Which of 13 crystals that contain fluorine had a band gap of 1.456 eV, within 0.300 eV? The band gap was calculated for one candidate at a time with HSE06 in VASP 6.6.1. The atomic positions and cells came from an earlier relaxation with r2SCAN. For each candidate, the mean atomic mass was known beforehand:

```
candidate         structure  mean atomic mass (u)
CaF2                   Pnma                  26.0
K2NaRhF6              Fm-3m                  31.8
La2HSeSF              P-6m2                  68.1
BiF3                  Fm-3m                  66.5
Rb2SnF6               Fm-3m                  44.8
Na2PdF4              P2_1/c                  32.6
LaSeF              P6_3/mmc                  79.0
Na3YF6               P2_1/c                  27.2
RbCaF3     cubic perovskite                  36.5
Ca3PbF8               Pm-3m                  40.0
Ba2NiF6              I4/mmm                  49.7
MnPbSbF              P4/nmm                 100.7
Rb2InAgF6             Fm-3m                  50.8
```

The choice of candidates drew on a pattern seen earlier in crystals that contain fluorine: where the mean atomic mass was higher, the band gap was mostly smaller.

The first candidate was RbCaF3, with a band gap of 8.650 eV. With the result too high, the next pick was LaSeF, whose mean atomic mass was higher at 79.0 u. It gave 2.658 eV. Since the value was above the target, MnPbSbF was tried next, with a higher mean atomic mass of 100.7 u. The result was 0.764 eV. That was where the search stopped. Both the earlier results and the guiding rule pointed to a mean atomic mass between 79.0 u and 100.7 u, but none of the remaining candidates sat in that window. MnPbSbF had come closest, at 0.764 eV.